**Adjusting the thickness of a film with (11-20) faces until ZnS (R3m) has the required minimum direct gap**

Goal: find the thickness of a film with (11-20) faces at which ZnS (R3m) has a minimum direct gap of 2.95 eV (±0.04 eV). All runs used PBEsol+D3(BJ) in SIESTA. The structures were relaxed with PBE beforehand. Runs are only available at 3.8, 5.8, 7.7 and 9.6 Å.

I started at 7.7 Å and got 2.85 eV. That falls short, and the direction isn't clear from one run. At 3.8 Å I get 3.51 eV.

The target is bracketed by 3.8 Å and 7.7 Å. At 5.8 Å, between them, the result is 2.97 eV. That is within the tolerance, so the search stops here.